I looked for a crystal among 12 crystals that contain lithium with a minimum direct gap of 0.97 eV within 0.10 eV, calculating one candidate at a time with PBE+U in SIESTA 5.4.2. Below is the volume per atom of each candidate, taken from earlier calculations.

| candidate | volume per atom (Å³) |
|---|---|
| Li2PtP2O7 (Imma) | 12.9 |
| Li2TaNbO6 (R3) | 10.9 |
| Li2NbBiO6 (R-3) | 11.9 |
| Li2NbVO6 (R-3) | 10.2 |
| Li2NiP2O7 (Imma) | 12.3 |
| LiCoSeO (R3m) | 12.9 |
| Li2PdP2O7 (Imma) | 12.9 |
| Li8TiO6 (R-3) | 8.7 |
| Li8SnO6 (R-3) | 9.3 |
| Li2TaNbO6 (R-3) | 10.9 |
| LiCoO2 (R-3m) | 8.3 |
| Li2H2SO (Pm) | 11.4 |

The choice of candidates rests on earlier results for crystals that contain lithium: those with a larger volume per atom mostly have a smaller minimum direct gap. I started with Li2H2SO. Its minimum direct gap comes out as 3.46 eV. That is too high, so the next candidate has a larger volume per atom: Li2PtP2O7, at 12.9 Å³. It gives 0.95 eV. This is the crystal in question. The search is finished after two runs.